Crystals of two elements: identification of a crystal with a target maximum zone-centre phonon frequency without LO shift

Among 10 crystals of two elements, one with a maximum zone-centre phonon frequency without LO shift of 267.9 cm⁻¹ (tolerance 9.0 cm⁻¹) is sought. Each candidate is calculated in turn at the PBEsol level in SIESTA 5.4.2. Values of volume per atom for each candidate, from earlier calculations, are listed below.

| candidate | structure | volume per atom (Å³) |
|---|---|---|
| AlNi | CsCl type | 11.82 |
| NaAu | Fd-3m | 19.51 |
| AlAs | zinc blende | 23.28 |
| CoAg | WC type | 13.84 |
| NaBr | rock salt | 26.19 |
| LiGa | Fd-3m | 14.79 |
| CuMo | P4/nmm | 13.66 |
| YCd | CsCl type | 24.61 |
| CoS | NiAs type | 11.87 |
| InNi3 | Cu3Au type | 12.61 |

For crystals of two elements, earlier results indicate that a larger volume per atom mostly goes with a lower maximum zone-centre phonon frequency without LO shift. The next candidate is chosen on this basis.

For YCd, the first candidate, the calculated maximum zone-centre phonon frequency without LO shift is 140.5 cm⁻¹.

The result falls short of the target. The next candidate has a smaller volume per atom: LiGa (14.79 Å³), which gives 381.2 cm⁻¹.

A straight line through the last two results puts the target at a volume per atom of about 19.41 Å³. Of the remaining candidates, NaAu comes nearest (19.51 Å³), and it gives 224.7 cm⁻¹.

Search status: closed, no match. Expected volume per atom of the wanted crystal: 14.79 Å³ to 19.51 Å³, as inferred from the completed runs and the search rule. Untried candidates in this interval: none. Closest result: NaAu, with 224.7 cm⁻¹.